For ZnTe (zinc blende), we look for the strain along [111] under uniaxial stress at which the minimum direct gap equals 1.12 eV within 0.01 eV. Each run uses PBEsol in VASP. We can run the calculation only at 0, +1, +2 and +3 %.

The first run, at 0 %, gives 1.24 eV.

With the first run at the outermost setting and its value too high, all remaining settings lie on a single side. The calculation therefore continues with +2 %, which yields 1.12 eV.

This meets the target 1.12 eV within the tolerance and ends the search after two runs.